This search looks for the pressure that gives YScO3 (R-3c) a band gap of 3.453 eV, within 0.005 eV. All runs use PBE in VASP 6.6.1. Only a fixed set of settings is available for runs, namely 0, 2.5, 5 and 10 GPa.

Starting at 0 GPa, we get 3.393 eV. With the first run at one end of the range and its value too low, the remaining choices all lie on one side. Running 2.5 GPa gives 3.425 eV.

From a straight line through the last two points, the target should be at roughly 4.7 GPa. At 5 GPa, the nearest setting, we get 3.452 eV. With that, the result is inside the tolerance and no further runs are needed.